## On the choice of thickness of a film with (010) faces that gives Mg2ZnHgSe4 (Cm) a desired band gap

The question here is at which thickness of a film with (010) faces the band gap of Mg2ZnHgSe4 (Cm) reaches 2.318 eV, within 0.030 eV, and calculations with PBEsol in VASP are used to answer it. The calculations, however, can be carried out only at the settings 4.2, 6.3, 8.4 and 10.5 Å, and the answer must therefore be sought among these values.

A first calculation at 6.3 Å yields 1.978 eV.

The value so far lies below the target, but one run alone does not reveal the direction in which to move, so a second is made at 4.2 Å, giving 2.338 eV.

With this value inside the tolerance, the search comes to an end.